## Search over strain along [110] under uniaxial stress for a target volume per atom of RuO2 (rutile)

It is to be determined at which strain along [110] under uniaxial stress the volume per atom of RuO2 (rutile) is 10.583 Å³, with a tolerance of 0.008 Å³. GFN1-xTB calculations in tblite are used for this. For this question, results can be obtained at 0, +0.75, +1.5 and +2.25 % only.

A first run was made at 0 %, giving 10.560 Å³. The value obtained so far is too low. Since stretching a crystal usually gives it more volume, the next run is made with +1.5 %, which gives 10.637 Å³. A straight line through the last two runs reaches the target at about +0.45 %. The nearest available setting, +0.75 %, was run next and gave 10.599 Å³. The target of 10.583 Å³ lies between the results for 0 % and +0.75 %, which are neighbouring settings, but neither result is within the tolerance. The closest result, 10.599 Å³, is obtained with +0.75 %. A straight line between the two results reaches the target at about +0.44 %.

All runs described above are listed below in the order in which they were carried out.

| strain (%) | volume per atom (Å³) |
|---|---|
| 0 | 10.560 |
| 1.5 | 10.637 |
| 0.75 | 10.599 |